For CuAg5Sn2 (Pmm2), the aim was to find the strain along [010] under uniaxial stress at which the volume per atom reaches 18.072 Å³, to within 0.005 Å³. The calculations were made with r2SCAN in VASP. Only the settings -1, -0.5, 0, +0.5 and +1 % can be run, and no values in between.

A first run at 0 % gave a value of 18.096 Å³.

It is known that stretching a crystal usually gives it more volume. As the value was too high, the next run used -0.5 %, and the result was 18.072 Å³.

With this result the target is met within the tolerance, after two runs.